Setting the minimum optical phonon frequency of SnO2 (P4_2/mnm) by means of the biaxial strain in the (110) plane

At what biaxial strain in the (110) plane does the minimum optical phonon frequency of SnO2 (P4_2/mnm) come to 96 cm⁻¹, within 2 cm⁻¹? Calculations with SevenNet-l3i5 in SevenNet provide the answer. I could run the calculations only at the following settings: -1.2, 0, +1.2 and +2.4 %.

The starting point was 0 %, where the value came out as 112 cm⁻¹. Too high a value and no indication of direction led to a second run, at +1.2 %, which yielded 124 cm⁻¹. The last two runs, joined by a straight line, point to about −1.6 %. I therefore calculated at −1.2 % and obtained 97 cm⁻¹. The result meets the target of 96 cm⁻¹ within the tolerance, which ended the search after three runs.

I list the runs here in the order in which they were performed.

| strain (%) | min. optical phonon at Γ (cm⁻¹) |
|---|---|
| 0 | 112 |
| 1.2 | 124 |
| −1.2 | 97 |